The aim was a lattice parameter c of 6.964 Å for Zn3GeO4 (Cm), within 0.020 Å, by varying the pressure. Calculations used PET-OMat-S in UPET. Only 0, 2, 4, 6 and 8 GPa are available as settings for the runs.

The first run, at 6 GPa, gives 6.761 Å.
The current result is too low. Because pressure usually shortens the lattice parameters, the search moved to 4 GPa, which gave 6.845 Å.
The linear estimate is 1.2 GPa. The nearest setting we can use is 2 GPa. It gives 6.954 Å.
This lies within the tolerance, which ends the search after three runs.